This entry determines the share of Al replaced by Au at which the lattice parameter a of HfAl2 (cubic Laves) reaches 7.4892 Å, within 0.0010 Å, using PET-OMat-S calculations in UPET. The data cover the settings 0, 3.12, 6.25 and 25 % and no others.

Starting at 6.25 % yields 7.4688 Å.

The result falls short of the target. To find the direction, a second run follows at 25 % and yields 7.4888 Å.

The search is complete after two runs, since the result lies within the tolerance.